Here the task is to pick, out of 11 crystals of space group P4mm, one whose formation energy is -2.3835 eV/atom, within 0.0600 eV/atom. Each candidate is run separately with SevenNet-l3i5 in SevenNet. For each candidate, the mean nearest-neighbour distance is available from earlier calculations:

| candidate | mean nearest-neighbour distance (Å) |
|---|---|
| Ti3SiCN3 | 1.981 |
| ZrTiNb2N4 | 2.170 |
| CrFeCu2Sb2 | 2.674 |
| Nb2V2SiGe | 2.579 |
| NiCuIrRu | 2.543 |
| ZrTi2Pb3O9 | 2.042 |
| Zr2V2SiGe | 2.635 |
| Ba2CoNiSe4 | 2.636 |
| Pd6Si5Ge | 2.488 |
| FeCu2MoSb2 | 2.675 |
| Al3CoNiPt | 2.500 |

To pick the next candidate, it helps that earlier results for crystals of space group P4mm show the formation energy mostly rising with the mean nearest-neighbour distance: a larger mean nearest-neighbour distance tends to mean a higher formation energy.

For Ba2CoNiSe4, the first candidate, the calculation gives -1.1237 eV/atom. Too high. Moving to a smaller mean nearest-neighbour distance, the next candidate is ZrTi2Pb3O9 at 2.042 Å, giving -2.3449 eV/atom. It falls within the tolerance, so the crystal has been found.